The density of ScGeSbTe2Se2 (I-4m2) is to be brought to 5.477 g/cm³, within 0.010 g/cm³. The required strain along [001] under uniaxial stress is found by runs with PBE, done in Quantum ESPRESSO 7.5. Only the settings -2.4, -1.2, 0, +1.2 and +2.4 % are available for runs.

First, 0 % is tried. It gives 5.426 g/cm³. The present value is too low. The side to search is set by a known relation: stretching a crystal usually lowers its density. Accordingly −1.2 % is used. It yields 5.481 g/cm³. The result is close enough to 5.477 g/cm³, and the search is complete.